**Tuning the density of GdGa3O6 (Cm) by biaxial strain in the (001) plane**

For GdGa3O6 (Cm), we want the biaxial strain in the (001) plane at which its density equals 5.952 g/cm³ within 0.020 g/cm³. Runs with MACE-MPA-0+D3(BJ) in MACE settle this. The settings available for the runs were 0, +1.2, +2.4 and +3.6 %, and no others.

Our first run is at 0 %, and it comes out at 6.242 g/cm³.

The value so far is too high. Since stretching a crystal usually lowers its density, the next setting should lie on the side that corrects this, so we try +1.2 %, which gives 6.140 g/cm³.

Going by a straight line through the last two runs, the target lies at about +3.4 %. So the next run is at +3.6 %, the nearest possible setting, which gives 5.941 g/cm³.

That is close enough to the target of 5.952 g/cm³, and the search stops after three runs.